This search covers 15 crystals of two elements. The target is a maximum zone-centre phonon frequency without LO shift of 221.8 cm⁻¹, with a tolerance of 20.0 cm⁻¹, and I calculate the candidates singly with r2SCAN in VASP. The candidates are listed below with their known values of mean atomic mass.

| candidate | structure | mean atomic mass (u) |
|---|---|---|
| BAs | wurtzite | 43 |
| PdBi | NiAs type | 158 |
| ZrSi | Cmmm | 60 |
| TiSi2 | Cmcm | 35 |
| CuO | rock salt | 40 |
| ZrSe | NiAs type | 85 |
| MnAu2 | I4/mmm | 150 |
| In2Ru | Fddd | 110 |
| BeBr2 | P3_121 | 56 |
| SnC | zinc blende | 65 |
| HfSi | Cmcm | 103 |
| NbCu | CsCl type | 78 |
| V2Al | I4/mmm | 43 |
| PdSb2 | Pa-3 | 117 |
| TiAu | CsCl type | 122 |

For crystals of two elements, the maximum zone-centre phonon frequency without LO shift is mostly lower where the mean atomic mass is higher, according to earlier results. This guided my choice. The first calculation, for ZrSi, gives 322.2 cm⁻¹. Since the result is too high, I moved to ZrSe, whose mean atomic mass is higher at 85 u. The result is 218.6 cm⁻¹. This crystal meets the target of 221.8 cm⁻¹, and I stopped the search here.